At which shear strain between [110] and [001] does the mean nearest-neighbour distance of BeSe (zinc blende) come to 2.2137 Å, within 0.0010 Å? We run PBE calculations in Quantum ESPRESSO to find out. We restrict the search to 0, +1.5, +3 and +4.5 %, since the setup allows runs at these settings only.

The first run, at 0 %, gives 2.2400 Å. At the outermost setting the first run gives a value that is too high. The remaining candidates all lie on one side, and the next run, with +1.5 %, gives 2.2312 Å. A linear estimate from the last two runs puts the target near +4.5 %. We run the nearest available setting, +4.5 %, and get 2.2142 Å. This falls within the tolerance, which completes the search in three runs.